This section determines, by calculation with PET-MAD-S 1.6 in UPET 0.3.1, the strain along [100] under uniaxial stress that gives ZrNbRu2Si2 (Pm) a volume per atom of 15.268 Å³ to within 0.010 Å³. At settings other than -2, -1, 0, +1 and +2 %, no runs could be done.

Starting at 0 %, one obtains 15.212 Å³. The current result is too low, and stretching a crystal usually gives it more volume. This fixes the side on which the next setting is chosen. At +1 % the calculation gives 15.274 Å³. The deviation from the target is now within the tolerance, and the search is concluded. Between the runs, exactly 15.268 Å³ is reached at an interpolated setting of about +0.90 %.